The question is at which biaxial strain in the (11-20) plane the density of NaMo3Se3 (P6_3/m) reaches 6.038 g/cm³, to within 0.005 g/cm³. Calculations with SevenNet 0.13.0 at the SevenNet-0 level are used to answer it. Calculations are, however, available only at -1.5, -1, -0.5 and 0 %, so the answer must be drawn from these settings alone.

The calculation at 0 % returns 5.977 g/cm³.

Because stretching a crystal usually lowers its density, a value that is too low indicates which side of the range to explore. The next run, at -1 %, yields 6.039 g/cm³. The target of 6.038 g/cm³ is thereby met to within the tolerance, and the search stops here.